At which share of Mg replaced by Al does the mean nearest-neighbour distance of Mg (hcp) reach 2.94 Å, within 0.02 Å? Calculations with PBEsol in Quantum ESPRESSO 7.5 answer this. Keep in mind that the crystal can be computed at 0, 37.5, 62.5, 87.5 and 100 % only.

Starting at 87.5 %, we obtain 2.85 Å. Since the result is too low and one point alone does not give a direction, a second run follows at 62.5 %. The result is 2.88 Å. A linear estimate based on the last two runs gives about 12 %. Running at the nearest setting, 0 %, yields 3.16 Å. The linear estimate from the last two runs is about 49 %. The closest setting we can use is 37.5 %, and there the result is 2.98 Å. The settings 37.5 % and 62.5 % are neighbours, and the target of 2.94 Å lies between their results, but neither result is within the tolerance. The closer of the two is 37.5 %, with 2.98 Å. A straight line between the two results reaches the target at about 48 %.